# A prescribed change in volume per atom for Li2NbBiO6 (R-3) and the pressure required to reach it

Calculations with PBE, performed with the unnamed plane-wave code, are used to establish at which pressure the change in volume per atom of Li2NbBiO6 (R-3) comes to -1.613 % within 0.200 %. The settings open to calculation are restricted to 2, 4, 6 and 8 GPa.

The search is begun at 8 GPa, where -5.725 % is obtained. The first run was made at the outermost setting available, and the value it gave lies below the target. Only settings on one side therefore remain, and the next run is made at 6 GPa, which gives -4.453 %. From a straight line through the two most recent results, the target is expected at about 1.5 GPa. At 2 GPa, the closest setting available, -1.615 % is obtained. This is within the tolerance, and the search ends.